Searching crystals that contain lutetium for a chosen phonon-limited resistivity at 300 K

Among 13 crystals that contain lutetium, which one has a phonon-limited resistivity at 300 K of 37.3 μΩ cm (within 3.0 μΩ cm)? We compute candidates singly with r2SCAN in the unnamed code.

The table below lists the Drude plasma energy for each candidate, taken from earlier calculations.

| candidate | Drude plasma energy (eV) |
|---|---|
| Lu2AlSi2 (Immm) | 4.5 |
| LuS (rock salt) | 7.4 |
| LuAl3 (Cu3Au type) | 6.2 |
| LuZrN2 (R-3m) | 6.4 |
| Lu3Sb2S (P-3m1) | 3.5 |
| Lu4O (Pm-3m) | 3.9 |
| Lu3MgO (Pm-3m) | 3.4 |
| LuAg (CsCl type) | 5.6 |
| LuH2 (fluorite) | 5.3 |
| LuAu (CsCl type) | 6.2 |
| LuAu2 (I4/mmm) | 5.2 |
| LuB2 (P6/mmm) | 5.9 |
| Lu2Y2O (P4/mmm) | 3.5 |

For crystals that contain lutetium, earlier results link a higher Drude plasma energy mostly to a lower phonon-limited resistivity at 300 K. We pick candidates with this in mind.

First we compute LuAu and find a phonon-limited resistivity at 300 K of 18.0 μΩ cm. Since the value is too low, we choose LuAu2, with a lower Drude plasma energy of 5.2 eV, and obtain 8.3 μΩ cm. The result for LuAu2 moves away from the target, against the rule of thumb, so the Drude plasma energy is not all that counts. The search continues. We need a lower Drude plasma energy and take Lu3Sb2S, with 3.5 eV. It returns 39.5 μΩ cm. With this the target 37.3 μΩ cm is reached, and this crystal is our answer. The search uses three runs.